This search looked for the biaxial strain in the (111) plane that brought the maximum zone-centre phonon frequency without LO shift of CuBr (zinc blende) to 118.35 cm⁻¹, with a tolerance of 0.80 cm⁻¹, using PBE in Quantum ESPRESSO 7.5. Calculations could be carried out only at -1, 0, +1 and +2 %.

A first calculation was made at 0 %. The result was 120.22 cm⁻¹. The result was too high. With only one point, the direction was unknown, so -1 % was tried next, and it gave 127.95 cm⁻¹. The last step had gone the wrong way, so the next run was made at +1 %, on the other side. It gave 116.37 cm⁻¹. No setting satisfied the tolerance. The results for the neighbouring settings 0 % and +1 % enclosed the target of 118.35 cm⁻¹, and the closer one was for 0 %, at 120.22 cm⁻¹. A straight line through both results crossed the target at about +0.5 %.